## Setting the volume per atom of Eu (bcc) by pressure

We need the pressure that brings the volume per atom of Eu (bcc) to 32.91 Å³, within 0.50 Å³. Runs are made with PBEsol in the unnamed plane-wave code. Results can be obtained only for 0, 0.3, 3, 5 and 7.5 GPa.

We begin at 0 GPa and get 38.00 Å³.

It is known that pressure lowers the volume per atom. The value is too high, so 3 GPa is the next setting. It gives 32.86 Å³. That meets the target of 32.91 Å³ within the tolerance. No further runs are needed.